At which biaxial strain in the (110) plane does the effective hole mass of B2PN (I-42d) come to 0.66 mₑ, within 0.01 mₑ? Calculations with PBEsol in Quantum ESPRESSO give the answer. Results can be looked up for the settings 0, +0.5, +1 and +1.5 %, but not for any intermediate setting.

We start at 0 %, which gives 0.82 mₑ.
With the first run at the edge of the range and its value too high, there is just one direction left. We continue with +0.5 % and obtain 0.65 mₑ.
This meets the target within the tolerance. In total the search took two runs.